The goal is the pressure at which CoSi2 (fluorite) has a volume per atom of 12.92 Å³, to within 0.02 Å³. Runs use PBE in GPAW. Only the settings 0, 1.5, 3, 4.5 and 6 GPa are available for runs.

We start at 3 GPa and obtain 12.71 Å³. The current result is too low, and pressure lowers the volume per atom. The search therefore moves to 0 GPa and obtains 12.92 Å³. The result lies within the tolerance, and the search ends after two runs.